The target is a band gap of 1.71 eV, within 0.06 eV. The candidates are 10 crystals that contain cadmium. Each run uses rSCAN in VASP on one candidate. The structures used here come from an earlier relaxation with r2SCAN.

The table below lists the known mean atomic mass of each candidate.

```
candidate          mean atomic mass (u)
SrCdO2 (P4/mmm)                      58
In2CdSe2S2 (C2)                      81
SrCd2As2 (P-3m1)                     92
Cd2HgTe3 (Pm)                       135
ZnGa4CdO8 (F-43m)                    42
Cd2Pb2TeSe2S (Pm)                   120
Cd4Hg2Te4SeS (C2)                   123
Zn3CdTeSe2S (Cm)                     78
Hf5Cd (P-62m)                       167
HgCdTe2 (P3m1)                      142
```

The choice of candidates is guided by earlier results. For crystals that contain cadmium, those with a higher mean atomic mass mostly have a smaller band gap.

1. The first run is for Cd2HgTe3. It gives 0.47 eV.
2. This is below the target. The next crystal is SrCdO2, whose mean atomic mass of 58 u is lower. It gives 0.55 eV.
3. The value is below the target. The next candidate should have a lower mean atomic mass. ZnGa4CdO8 has 42 u, and it gives 2.61 eV.

This search found no crystal that meets the target of 1.71 eV. After three runs, the expected mean atomic mass lies between 42 u and 58 u. None of the candidates not yet tried has a value there. The closest result came from ZnGa4CdO8, at 2.61 eV.